For CoNi4Cu2Pt (P3m1), we want to find the pressure at which the volume per atom comes to 11.480 Å³, within 0.020 Å³. We answer this with calculations using CHGNet 0.3.0 in the chgnet package. We cannot choose any setting we like here. The only ones we can run are 0, 2.5, 5 and 7.5 GPa.

We begin at 5 GPa. This first run gives 11.596 Å³.

At this point the result is too high. Here a basic fact helps us: pressure lowers the volume per atom. Following it, we choose 7.5 GPa for the next run and obtain 11.467 Å³.

This is close enough to the target of 11.480 Å³, so the search ends after two runs.

An interpolation between the runs places exactly 11.480 Å³ at roughly 7.25 GPa.